## Target lattice parameter c of YAuO2 (R-3m): search over the share of O replaced by S

The share of O replaced by S is varied until the lattice parameter c of YAuO2 (R-3m) lies within 0.200 Å of 22.040 Å. The lattice parameter c is obtained with r2SCAN in the unnamed plane-wave code. Only the settings 0, 25, 50 and 100 % are available for calculation.

At 25 %, the first run yields 18.891 Å.

The result is below the target. A second run at 0 % is needed to find the direction. It gives 18.081 Å.

The last step was in the wrong direction. Going the other way, the run at 100 % gives 22.046 Å.

The deviation from 22.040 Å is within the tolerance. In total, the search took three runs.

Interpolation between the runs puts exactly 22.040 Å at about 99.9 %.